**Screening crystals that contain caesium for a target band gap**

Among 13 crystals that contain caesium, a crystal with a band gap of 8.0 eV, within 0.3 eV, is sought. The candidates are calculated individually with PBE0@PBE in GPAW. All calculations start from geometries previously relaxed with LDA.

The mean atomic mass of each candidate is already known and is listed below.

```
candidate           mean atomic mass (u)
CsHgSbSe3 (Cmc2_1)                   115
CsZnBAsPO8 (P1)                       34
Cs2YAgF6 (Fm-3m)                      58
CsZnBP2O8 (P-1)                       31
Cs2RbTaO8 (I-42m)                     55
CsPbBr2F (P4/mmm)                    104
Cs2LiYF6 (Fm-3m)                      48
Cs2TaNbO6 (P4/mmm)                    64
Cs2RbYF6 (Fm-3m)                      55
CsZnBAs2O8 (P-1)                      37
CsRb2TaO8 (I-42m)                     51
Cs4GeSnPb2I12 (Pm)                   133
Cs2ICl (R-3m)                        107
```

The selection is guided by a trend seen in earlier results for crystals that contain caesium: those with a higher mean atomic mass tend to have a smaller band gap.

The search starts with Cs2ICl, and the result is 6.0 eV. The result is too low, so a crystal with a lower mean atomic mass is taken next: Cs2TaNbO6, with a mean atomic mass of 64 u. It gives 3.8 eV. Cs2TaNbO6 does not follow the expected trend: its result lies further from the target. This shows that mean atomic mass is not all that counts. The search continues. Since the value falls short of the target, the next candidate has a lower mean atomic mass. This is CsZnBAsPO8 (34 u), which yields 7.0 eV. Being too low, the last result points to a lower mean atomic mass. CsZnBP2O8, with 31 u, is calculated next and gives 8.1 eV. With this result inside the tolerance, the crystal is identified and the search stops.